**Search for the share of Pb replaced by Cd at which PbBr2 (single layer) reaches a given lattice parameter a**

Goal: a lattice parameter a of 4.04 Å for PbBr2 (single layer), within 0.03 Å, by varying the share of Pb replaced by Cd. All runs use PBEsol in the unnamed code. The available settings are 0, 33.3, 66.7 and 100 %. Runs at other settings are not possible.

A first run at 100 % yields 3.97 Å. The first run used an end of the available range and gave a value below the target. Only settings on one side remain, so 33.3 % is run next. It gives 4.25 Å. Next run at 66.7 %, between 33.3 % and 100 %, which bracket the target. It gives 4.10 Å. No setting meets the tolerance. 66.7 % and 100 % are neighbours whose results bracket 4.04 Å, and the closer of the two is 66.7 % at 4.10 Å. Linear interpolation places the target near 82 %.